For GaIn3AsP3 (Cm), I searched for the share of In replaced by Al that gives a density of 4.409 g/cm³, within 0.090 g/cm³. The runs used PBE in VASP. At the moment the only settings I can compute are 0, 33.3, 66.7 and 100 %.

Starting at 0 %, I got 4.702 g/cm³. My first run sat at the very end of the available settings. Its value came out too high. So the search can only move in one direction. I ran 66.7 % next. The result is 3.697 g/cm³.

The linear estimate from the last two runs is about 19 %. I used 33.3 %, the closest setting, and got 4.251 g/cm³. The target of 4.409 g/cm³ lies between the results for 0 % and 33.3 %. These two are neighbouring settings. Neither result is within the tolerance. The closer one is 33.3 %, with 4.251 g/cm³. A straight line between the two results would reach the target at about 22 %.